Identifying a candidate with the required band gap among crystals that contain gallium

The aim is to find which of 11 crystals that contain gallium has a band gap of 2.96 eV, to within 0.10 eV. The band gap is calculated for one candidate at a time with RPBE in GPAW 26.7.0. Prior to these calculations, all structures had been relaxed using PBEsol. The search is guided by the mean atomic mass, which is already known for all candidates:

| candidate | structure | mean atomic mass (u) |
|---|---|---|
| GaAuSn | I4mm | 128.47 |
| AlGaIn2P4 | Cm | 56.28 |
| AlGa3In2N6 | Cm | 45.82 |
| LuGa3O6 | Cm | 48.01 |
| ScGaO3 | P6_3/mmc | 32.54 |
| Cr3Ga | Pm-3n | 56.43 |
| ScGaSb2 | P3m1 | 89.55 |
| Ga2In2SbP3 | Amm2 | 72.97 |
| AlGaInN3 | P3m1 | 42.26 |
| Ti4AlGaC2 | P-6m2 | 39.02 |
| Sc2AlGaO6 | R3 | 28.26 |

Among crystals that contain gallium, a higher mean atomic mass has mostly gone with a smaller band gap in earlier results. This trend is used to choose which candidate to try. ScGaSb2 is taken first, and its band gap is 0.53 eV. Since the result is below the target, AlGa3In2N6 is chosen next for its lower mean atomic mass of 45.82 u. Its result is 1.21 eV. This is too low, so a crystal with a lower mean atomic mass comes next: ScGaO3, whose mean atomic mass is 32.54 u. It gives 3.00 eV. The answer is ScGaO3, with 3.00 eV, found after three runs.